For Cd3Se2S (R3), the share of Cd replaced by Zn that gives a density of 5.240 g/cm³ within 0.008 g/cm³ is determined with r2SCAN, using VASP. Runs are restricted to 0, 16.7, 66.7, 83.3 and 100 %.

A value of 5.100 g/cm³ results from the initial run at 66.7 %. The value lies below the target. To establish the direction, a further run is made at 16.7 %, which gives 5.243 g/cm³. The result is close enough to 5.240 g/cm³, so the search is ended. In total, two runs were made. Interpolated between the calculated points, the setting for exactly 5.240 g/cm³ is about 17.7 %.